We sought the share of Zr replaced by Sc at which the longitudinal speed of sound of ZrN (rock salt) reaches 8.7 km/s to within 0.1 km/s, using PET-OMAD-S calculations in UPET 0.3.1. Runs are available at 0, 25, 50, 75 and 100 % and at no other settings.

We began at 75 %, which yielded 9.2 km/s.

The value is too high, and one point alone does not indicate the direction of the trend. A second run at 25 % gave 8.1 km/s.

The last two results, joined by a straight line, point to about 52 %. A calculation at the nearest available setting, 50 %, gave 8.7 km/s.

The result is within the tolerance, and no further runs were needed. In total the search took three runs.